The formation energy of crystals that contain selenium and the selection of a candidate

In this section, 11 crystals that contain selenium were searched for one with a formation energy of -0.66 eV/atom to within 0.02 eV/atom. The runs were made one after another with PBE+D4 in VASP.

Previous calculations supplied the mean nearest-neighbour distance of all candidates, which are set out in the following table.

\begin{tabular}{lrr}
\hline
candidate & structure & mean nearest-neighbour distance (Å) \\
\hline
CdSe & zinc blende & 2.65 \\
Bi5SbTe5Se & P3m1 & 3.06 \\
ZnSe & wurtzite & 2.45 \\
ZnSe & zinc blende & 2.45 \\
Al2SeS & P-6m2 & 2.38 \\
Ga3InSe4 & P3m1 & 2.51 \\
Bi2Sb4Te5Se & P3m1 & 3.02 \\
Sb6Te5Se & P3m1 & 3.00 \\
Sb2Se3 & R-3m & 2.84 \\
Na6Se2ClO8F & Fm-3m & 1.98 \\
Sb2TeSe2 & R-3m & 2.88 \\
\hline
\end{tabular}

Among crystals that contain selenium, a larger mean nearest-neighbour distance had mostly gone with a higher formation energy in earlier results. The choice of candidates followed this trend.

For Bi2Sb4Te5Se, the first candidate, the formation energy was -0.16 eV/atom.

The result exceeded the target, and a candidate with a smaller mean nearest-neighbour distance was chosen, CdSe at 2.65 Å. This gave -0.55 eV/atom.

A straight line through the last two results put the target at a mean nearest-neighbour distance of about 2.55 Å. Of the candidates left, Ga3InSe4 came nearest, at 2.51 Å, and it gave -0.51 eV/atom.

Contrary to the rule of thumb, Ga3InSe4 gave a value further from the target. The mean nearest-neighbour distance was thus not the only factor, and the search continued. As the value was above the target, Al2SeS was calculated next, having a smaller mean nearest-neighbour distance, 2.38 Å. It gave -0.78 eV/atom.

Too low a value led to ZnSe (wurtzite), whose mean nearest-neighbour distance of 2.45 Å was larger. The calculation gave -0.67 eV/atom.

It was thus the crystal that had been looked for, with a result matching the target of -0.66 eV/atom.